The volume per atom of MgZn2Hg3S6 (P3m1) was to be brought to 22.98 Å³, within 0.01 Å³, by choice of the strain along [0001] under uniaxial stress. The runs used MACE-MPA-0+D3(BJ) in MACE 0.3.16. No runs were possible between or beyond the listed settings, which were -2.25, -1.5, -0.75 and 0 %.

At −1.5 %, the first run gave 23.03 Å³.
With the value so far too high, the search moved to the side indicated by the physics, because stretching a crystal usually gives it more volume. The run at −2.25 % gave 22.98 Å³.
With this the target was reached within the tolerance. The search took two runs in total.